# Control of the band gap of MoTeSe (single layer) by way of the share of Se replaced by S

This search looks for the share of Se replaced by S at which the band gap of MoTeSe (single layer) equals 1.032 eV, with a tolerance of 0.020 eV. The calculations are done with LDA in CP2K 2026.2. Results can be obtained at 0, 33.3, 66.7 and 100 %, but not at intermediate settings.

Run one is made at 33.3 % and gives 1.353 eV. This is too high, and one run does not show which direction to take. A second run at 66.7 % gives 1.193 eV. The target has not yet been reached in this direction, so 100 %, further along, is tried next and gives 1.022 eV. The search ends here, after three runs. The result is within the tolerance. An interpolation between the runs places the exact value of 1.032 eV near 98.1 %.